**Tuning the formation energy of Pd4SiGe3 (I4mm) by share of Pd replaced by Pt**

For Pd4SiGe3 (I4mm) I looked for the share of Pd replaced by Pt that gives a formation energy of -0.3974 eV/atom, accepting a deviation of up to 0.0030 eV/atom. The calculations were done with r2SCAN in GPAW 26.7.0. My runs are limited to 0, 25, 50, 75 and 100 %.

Starting point: 75 %, with a result of -0.4169 eV/atom.

The value is below the target. With only one point I cannot tell which way to move, so I ran a second calculation at 50 %, which gives -0.3962 eV/atom.

This is close enough to the target of -0.3974 eV/atom, and the search ends after two runs.